The minimum direct gap of MgSiP2 (I-42d) depends on the strain along [001] under uniaxial stress, and the task is to find the setting at which it equals 1.552 eV within 0.010 eV. All calculations use SCAN in VASP 6.6.1. The calculations are possible at the settings -1.6, -0.8, 0, +0.8 and +1.6 % and at no others.

The search begins at +1.6 %, where the result is 1.728 eV.

With the first run at an extreme setting and its value too high, all remaining choices lay on one side. Of these, +0.8 % was taken next. Its result was 1.675 eV.

A straight line through the last two results reaches the target at about -1.06 %. The nearest available setting is -0.8 %, which gives 1.574 eV.

The change was in the right direction, though too small, and the setting is therefore taken further, to -1.6 %. The result is 1.526 eV.

The closest result is that of -0.8 %, with 1.574 eV. It belongs to one of the two neighbouring settings -1.6 % and -0.8 %, whose results enclose the target of 1.552 eV without either falling within the tolerance. A straight line between them reaches the target at about -1.17 %.